**Locating a target density among crystals that contain carbon**

Which of 11 crystals that contain carbon has a density of 17.01 g/cm³, within 0.60 g/cm³, was determined by calculating the density of the candidates one by one with PBE+D3(BJ) in the unnamed plane-wave code. For each candidate, the mean atomic mass is already known and is given in the table below.

| candidate | structure | mean atomic mass (u) |
|---|---|---|
| HC2 | P6/mmm | 8.3 |
| Ta2C | P4/nmm | 124.6 |
| W2C | P-3m1 | 126.6 |
| WC | Cm | 97.9 |
| H7C2SN | Cc | 7.0 |
| SiC | P1 | 20.0 |
| CO2 | I-42d | 14.7 |
| HCO2 | Pbca | 11.3 |
| SiC2 | P6/mmm | 17.4 |
| SiC | zinc blende | 20.0 |
| HgH4C4N2Cl2 | C2/m | 27.0 |

Among crystals that contain carbon, a higher mean atomic mass has been found in earlier results to go mostly with a higher density, and the selection was guided accordingly. A value of 15.70 g/cm³ was obtained for the first candidate, WC. A crystal with a higher mean atomic mass was required, since the result was too low. For Ta2C, with 124.6 u, the calculation yielded 15.71 g/cm³. The result lay below the target. Accordingly, a candidate with a higher mean atomic mass was selected, namely W2C (126.6 u), which gave 16.98 g/cm³. Since this result lies within the tolerance, the search was concluded with this crystal.